### Finding the strain along [100] under uniaxial stress at which B2SbAs (Cm) reaches a target minimum direct gap

For B2SbAs (Cm), a minimum direct gap of 1.113 eV is wanted, within 0.008 eV. The strain along [100] under uniaxial stress that gives it is found from HSE12s calculations in VASP. For the structures, an earlier relaxation with HSE06 was used. No settings other than 0, +1, +2 and +3 % can be used for the runs.

At 0 %, a first value of 1.215 eV is obtained. Too high a value was returned by the first run. That run had been made at an extreme setting. For this reason the remaining candidates all lie on one side, and +1 % is taken next. The result is 1.172 eV. A straight line through the last two runs reaches the target at about +2.4 %. The nearest available setting is +2 %. It gives 1.117 eV. This is within the tolerance, and the search ends.